Our task is to find the biaxial strain in the (001) plane at which Zr3Ti3In2C2 (P-4m2) has a density of 6.21 g/cm³, within 0.01 g/cm³. We shall do this by running PBE calculations in VASP. Only the following settings are available for the runs: 0, +0.75, +1.5 and +2.25 %.

At 0 %, the first run comes out at 6.42 g/cm³. So far the value is too high. Since stretching a crystal usually lowers its density, the next setting to try is +1.5 %, which gives 6.28 g/cm³. A linear estimate from the last two runs points to about +2.25 %. The nearest setting we can use is +2.25 %, and it gives 6.21 g/cm³. That is close enough to the target of 6.21 g/cm³, and we can stop.